The aim is to find, among 10 crystals of space group P2/m, a crystal whose maximum zone-centre phonon frequency without LO shift is 255 cm⁻¹ within 9 cm⁻¹. Each candidate is calculated in turn with PBE in SIESTA. The mean atomic mass is available for all candidates and appears in the following table.

```
candidate   mean atomic mass (u)
NiPtRu2                      114
Li2HfNiS4                     47
Mg5Hg                         54
Mg4As2BrCl                    45
ZrCrMo2                       84
La4SeSO4                      73
LaScF6                        37
ScCrMo2                       72
NbW2Mo                       139
NiPtMo2                      111
```

Earlier results are available for crystals of space group P2/m. They show that the maximum zone-centre phonon frequency without LO shift mostly falls as the mean atomic mass rises, so a higher mean atomic mass points to a lower maximum zone-centre phonon frequency without LO shift. This guides the selection.

Starting with LaScF6, the result is 486 cm⁻¹. Too high a result calls for a higher mean atomic mass. The candidate NiPtMo2, at 111 u, gives 229 cm⁻¹. Too low a result calls for a lower mean atomic mass. The candidate ZrCrMo2, at 84 u, gives 253 cm⁻¹. This crystal meets the target within the tolerance. The search is complete.